## Screening crystals that contain indium for a target formation energy

Using CP2K 2026.2 with LDA, the formation energy is calculated for one of 10 crystals that contain indium after another, until one comes within 0.030 eV/atom of -0.132 eV/atom. From earlier calculations, the candidates have the following values of mean nearest-neighbour distance.

```
candidate   structure  mean nearest-neighbour distance (Å)
Ti2InAg          P4mm                                 2.78
In3SbAsP         P3m1                                 2.61
MgGaIn2         I-4m2                                 3.10
GaInCu2O4        C2/m                                 1.89
In2Bi3Sb        P-6m2                                 3.18
AlIn2B3N6        P3m1                                 1.82
In8Se7S          P3m1                                 2.61
In2CuS4        spinel                                 2.35
InAg3O2          Cmce                                 2.08
AlIn4Sb4As       P4mm                                 2.83
```

For crystals that contain indium, earlier results point to a simple pattern: the mean nearest-neighbour distance and the formation energy tend to rise together. A larger mean nearest-neighbour distance mostly means a higher formation energy, and the choice follows from that.

Starting with GaInCu2O4, the calculation gives -1.389 eV/atom.

Since the result is below the target, a crystal with a larger mean nearest-neighbour distance comes next. In2Bi3Sb, at 3.18 Å, gives 0.077 eV/atom.

A straight line through the last two results puts the target at a mean nearest-neighbour distance of about 3.00 Å. Of the candidates left, MgGaIn2 comes nearest, at 3.10 Å, and gives -0.027 eV/atom.

To bring the value down, a crystal with a smaller mean nearest-neighbour distance is needed. AlIn4Sb4As, with a mean nearest-neighbour distance of 2.83 Å, gives 0.081 eV/atom.

The result for AlIn4Sb4As moved away from the target, against the rule of thumb, so the mean nearest-neighbour distance is not all that counts. The search goes on. Since the result is above the target, a crystal with a smaller mean nearest-neighbour distance comes next. In3SbAsP, at 2.61 Å, gives -0.141 eV/atom.

This crystal is within the tolerance, and the search is complete.